Using r2SCAN+SOC in the unnamed plane-wave code, we determine at which pressure the mean nearest-neighbour distance of MgHgTe2 (I-42d) comes to 2.7441 Å, within 0.0030 Å. Calculations are available only at the following settings: 0, 1, 2 and 3 GPa.

The first run, at 0 GPa, gives 2.8065 Å.

The value so far is too high. Since pressure usually brings the atoms closer together, the next setting to try is 1 GPa, which gives 2.7828 Å.

The last two results, joined by a straight line, reach the target at about 2.6 GPa. Taking the nearest available setting, 3 GPa, gives 2.7423 Å.

This is within the tolerance, so the search ends here.

All runs discussed so far are collected in the following table, in the order they were made.

```
pressure (GPa)  mean nearest-neighbour distance (Å)
0                                            2.8065
1                                            2.7828
3                                            2.7423
```